Matching a required formation energy within crystals of four elements

I want to find which of the 9 crystals of four elements reaches a formation energy of -1.25 eV/atom, within 0.09 eV/atom. To answer this I calculate one candidate at a time with rSCAN in GPAW. The candidates and their volumes per atom, taken from earlier calculations, are listed below.

| candidate | structure | volume per atom (Å³) |
|---|---|---|
| YAl2GaN4 | P3m1 | 12.4 |
| NaLiZn3Te4 | P-43m | 27.6 |
| Si2GeSnO8 | Immm | 9.2 |
| ZrAl2PbO6 | I-42m | 10.3 |
| NaAgBrCl | R3m | 23.4 |
| NaAgIBr | R3m | 28.3 |
| LaYGa2O6 | R32 | 11.5 |
| ZnGa2SiAs4 | I-42m | 22.2 |
| Ba2MgTeO6 | Fm-3m | 13.4 |

Among crystals of four elements, a larger volume per atom has mostly gone with a higher formation energy in earlier results, so I chose the next candidate on that basis.

For Ba2MgTeO6, the first candidate, I get -2.54 eV/atom.

Below the target, so next comes NaAgBrCl, whose volume per atom is larger at 23.4 Å³. It gives -1.27 eV/atom.

This crystal meets the criterion, so I stopped after two runs.